The aim of this search is to find which of 14 sheets that contain molybdenum has a minimum direct gap of 2.5 eV, within 0.1 eV. The minimum direct gap is calculated with PBE+D3(BJ) in VASP for one candidate at a time.

The mean nearest-neighbour distance of each candidate, known from earlier calculations, is listed in the table below.

```
candidate	form	mean nearest-neighbour distance (Å)
WMoSe4	4 layers	2.5320
WMoTeS3	2 layers	2.4508
MoPBr	single layer	2.5091
Mo3Te2S4	single layer	2.4697
V2MoSiO10	2 layers	1.6755
ZrMo2O8	2 layers	1.7908
MoAsI	single layer	2.6480
MoTeS	3 layers	2.5017
WMoSe3S	single layer	2.4705
WMo2Se6	2 layers	2.5309
WMoTe4	single layer	2.7407
MoAsF	2 layers	2.3156
MoTeSe	turned 180°, Se over Mo	2.5987
TaNbMo2O11	single layer	1.8126
```

For sheets that contain molybdenum, it is known from earlier results that the mean nearest-neighbour distance and the minimum direct gap mostly move in opposite directions: those with a larger mean nearest-neighbour distance tend to have a smaller minimum direct gap. This served as a guide in choosing.

The first candidate is MoTeS, and its minimum direct gap comes out as 1.1 eV.

With the result too low, TaNbMo2O11 is chosen next for its smaller mean nearest-neighbour distance of 1.8126 Å. It gives 2.5 eV.

This meets the target: TaNbMo2O11 has a value of 2.5 eV, close enough to 2.5 eV, found after two runs.